**Screening crystals of space group I4/mmm for a target formation energy**

The aim is to find which of 15 crystals of space group I4/mmm has a formation energy of -0.9689 eV/atom, within 0.0900 eV/atom. The formation energy is calculated for one candidate at a time with LDA in SIESTA.

The mean nearest-neighbour distance of each candidate is known from earlier calculations and is listed below.

```
candidate	mean nearest-neighbour distance (Å)
LiPt8	2.6695
Pt3W	2.7233
Mg2Bi	3.1862
Zr3Hf2N5	2.2375
CsBrF	2.5307
Sr2CaCu2Bi2O8	2.1429
Rb2Mg5Sn3	3.0728
Sn4PbTe5	3.1305
YPd2Si2	2.5069
Ba2NbO4	2.1990
HfH2	2.0151
CoSi2	2.3123
BaMnPb2	3.0201
V2Al	2.5294
W2S5O	2.1508
```

In earlier results for crystals of space group I4/mmm, the mean nearest-neighbour distance and the formation energy mostly rise together: a larger mean nearest-neighbour distance comes with a higher formation energy. This is used to select candidates. The first candidate is Pt3W, with a formation energy of -0.2900 eV/atom. The result is too high, so the next candidate has a smaller mean nearest-neighbour distance: YPd2Si2, at 2.5069 Å. It gives -1.0244 eV/atom. The result matches the target of -0.9689 eV/atom within the tolerance, so this crystal is the one sought.